Selecting a crystal from crystals that contain zinc by its mean nearest-neighbour distance

Which of 13 crystals that contain zinc has a mean nearest-neighbour distance of 2.42 Å, within 0.02 Å? The mean nearest-neighbour distance is calculated for one candidate at a time with HSE06 in VASP 6.6.1. The following table gives the mean atomic mass of every candidate, which is known in advance.

```
candidate      structure  mean atomic mass (u)
Zn4SiSn3P8            C2                 55.85
Zn2SiO4            I-42d                 31.83
Zn2AlCuTe4           I-4                 91.46
ZnSiSbAs      I2_12_12_1                 72.54
ZnCu2GeS4             P1                 49.17
Zn2GaAgS4          I-42m                 54.57
ZnIn2SnP4          I-42m                 67.20
ZnIn2Se3S             Cm                 80.57
ZnIn2SeS3             Cm                 67.17
Zn2Cu4SiGeS8          C2                 46.38
Zn3TeS2           Cmc2_1                 64.64
Zn6Te5S             P31m                 88.53
Zn2SnO4             Cmmm                 44.78
```

The choice of candidates is guided by earlier results for crystals that contain zinc: there, a higher mean atomic mass mostly comes with a larger mean nearest-neighbour distance.

The first crystal to be calculated is Zn2AlCuTe4, and the result is 2.62 Å. Because the value is too high, the search turns to ZnIn2Se3S, which has a lower mean atomic mass (80.57 u). The calculation gives 2.45 Å. By a straight line through the two latest results, the target lies near a mean atomic mass of 78.65 u. So next is ZnSiSbAs, at 72.54 u: 2.47 Å. The result for ZnSiSbAs moved away from the target, against the rule of thumb, so the mean atomic mass is not all that decides the outcome. The search continues. Since the value is too high, a candidate with a lower mean atomic mass is chosen next. This is ZnIn2SnP4, whose mean atomic mass is 67.20 u, and its result is 2.46 Å. From the last two points, a straight line predicts a mean atomic mass of roughly 45.84 u. The nearest remaining crystal is Zn2Cu4SiGeS8, with 46.38 u. It yields 2.24 Å. The last two results, joined by a straight line, meet the target at a mean atomic mass of about 63.41 u. Of the remaining crystals, Zn3TeS2 (64.64 u) is closest. It gives 2.41 Å. That meets the target of 2.42 Å within the tolerance, and the search stops after six runs.